# Selecting among crystals that contain tellurium by elastic constant C44

Here the aim is to find, among 9 crystals that contain tellurium, one with an elastic constant C44 of 23 GPa, within 1 GPa. The calculations use rVV10 in the unnamed plane-wave code and cover one candidate at a time.

The table below lists the mean nearest-neighbour distance of each candidate. These values come from earlier calculations.

| candidate | structure | mean nearest-neighbour distance (Å) |
|---|---|---|
| ZrTeSe | P-3m1 | 2.81 |
| Ti2Te2C | I4/mmm | 2.40 |
| GeTe | R3m | 2.87 |
| W4TeS7 | P3m1 | 2.47 |
| Ga2TeSe | R3m | 2.55 |
| Sb2TeSe2 | R-3m | 2.94 |
| Sb2Te2Se | R-3m | 3.05 |
| Al2TeSe | R3m | 2.58 |
| In2TeSe | R3m | 2.80 |

For crystals that contain tellurium, a larger mean nearest-neighbour distance mostly goes with a higher elastic constant C44. The search uses this as a guide.

The search begins with Ti2Te2C, which gives 15 GPa.

This falls short of the target. The next crystal, Al2TeSe, has a larger mean nearest-neighbour distance of 2.58 Å. Its result is 9 GPa.

For Al2TeSe, the value moved away from the target, against the rule. The mean nearest-neighbour distance alone does not decide the result. The search continues. Since the result is below the target, I picked Sb2TeSe2, with a larger mean nearest-neighbour distance of 2.94 Å. Its result is 27 GPa.

A linear estimate from the last two results places the target near a mean nearest-neighbour distance of 2.86 Å. The closest remaining candidate is GeTe (2.87 Å). It gives 23 GPa.

This crystal fits. Four runs were made in all.